We want to find the biaxial strain in the (001) plane at which ZrTiN2 (P4/mmm) has a mean nearest-neighbour distance of 2.1715 Å, give or take 0.0020 Å. To find it, we run PBE calculations in Quantum ESPRESSO. The available settings are limited to -2.4, -1.6, -0.8 and 0 %.

We start at 0 % and get 2.2201 Å. Our current value is too high, and stretching a crystal usually moves its atoms apart. The search therefore moves to -1.6 %, which gives 2.1904 Å.

A straight line through the last two runs reaches the target at about -2.62 %. The nearest setting available is -2.4 %, which gives 2.1726 Å. This is close enough to the target, and no further runs are needed.

For reference, here are all of these runs again, in the order they were carried out.

| strain (%) | mean nearest-neighbour distance (Å) |
|---|---|
| 0 | 2.2201 |
| -1.6 | 2.1904 |
| -2.4 | 2.1726 |